The target is an in-plane stress of 4.84 GPa for Si5Ge6Sn (P3m1), within 0.60 GPa. To find the biaxial strain in the (0001) plane that gives it, runs with r2SCAN in the unnamed plane-wave code were made. At present, runs can be set up at -3, -1.5, +1.5 and +3 % only.

Starting at -1.5 %, the calculation yields -2.90 GPa. Because more stretching needs more tensile stress, a value that is too low calls for a move toward +3 %. The run there gives 4.99 GPa. With this, the search is complete after two runs. Between the runs, interpolation gives about +2.91 % for exactly 4.84 GPa.